At which pressure does the lattice parameter a of Al4CuPt (P4/mmm) hit 4.0948 Å, within 0.0050 Å? We find out by running EAM calculations in LAMMPS. For this study, runs are limited to 0, 2, 4 and 6 GPa, with nothing in between.

Starting point: 0 GPa, which gives 4.1564 Å.
So far the result is too high. We know that pressure usually shortens the lattice parameters, so that points to 4 GPa as the next setting. It gives 4.0916 Å.
Close enough to the target of 4.0948 Å, so we are done after two runs.